On the pressure required for a prescribed volume per atom of Sb2Te3 (R-3m)

Calculations with PBE+D3(BJ) in GPAW 26.7.0 are used to find the pressure at which the volume per atom of Sb2Te3 (R-3m) is 28.1 Å³, within 0.2 Å³. Only the settings 0, 1.5, 3 and 6 GPa are accessible to the calculations.

At 0 GPa, the first calculation yields 31.2 Å³. The current value is too high. It is known that pressure lowers the volume per atom. The search therefore moves to 3 GPa, which yields 29.4 Å³.

A straight line through the last two runs reaches the target at about 5.2 GPa. The nearest available setting, 6 GPa, gives 28.0 Å³. With this result inside the tolerance, the search ends.